Locating the share of Ge replaced by Sn at which Ge3N4 (P6_3/m) reaches a target lattice parameter a

We search for the share of Ge replaced by Sn at which the lattice parameter a of Ge3N4 (P6_3/m) reaches 8.30 Å within 0.04 Å, using PET-MAD-S 1.6+D3(BJ) calculations in UPET. The available settings are limited to 0, 33.3, 66.7, 83.3 and 100 %.

Our starting point is 0 %, with a result of 8.02 Å.

Because the first run already sits at the end of the available range and its result is too low, the search continues on the one remaining side with 33.3 %, which yields 8.33 Å. This lies within the tolerance of the target, and the search ends here.